## Screening crystals that contain tellurium by density

Which of 10 crystals that contain tellurium has a density of 6.58 g/cm³, within 0.08 g/cm³? We calculate the density with PBEsol in SIESTA 5.4.2, one candidate at a time. Below we list the mean atomic mass of the candidates, known beforehand.

| candidate | mean atomic mass (u) |
|---|---|
| Hg3PbTe3Se (P4/mmm) | 158.8 |
| Y2PTe2S (P-3m1) | 82.7 |
| Li2Te (antifluorite) | 47.2 |
| MgZnTe2 (P3m1) | 86.2 |
| ZnSn4Te5 (I4/mmm) | 117.8 |
| Zn3Te2S (I4/mmm) | 80.6 |
| Mg3Te2Se (Immm) | 67.8 |
| Zn3CdTeS3 (P3m1) | 66.5 |
| Lu2GeTe (I-42d) | 137.5 |
| Cd2TeS (P3m1) | 96.1 |

Earlier results on crystals that contain tellurium point to a trend: where the mean atomic mass is higher, the density is mostly higher. This trend guides the choice.

1. For Cd2TeS, our first candidate, the density is 5.43 g/cm³.
2. Too low. A higher mean atomic mass should help, so we try ZnSn4Te5 (117.8 u) and get 6.49 g/cm³.
3. Since the value lies below the target, we move to a higher mean atomic mass and take Lu2GeTe, at 137.5 u. It yields 6.61 g/cm³.

This crystal meets the requirement, and we end the search.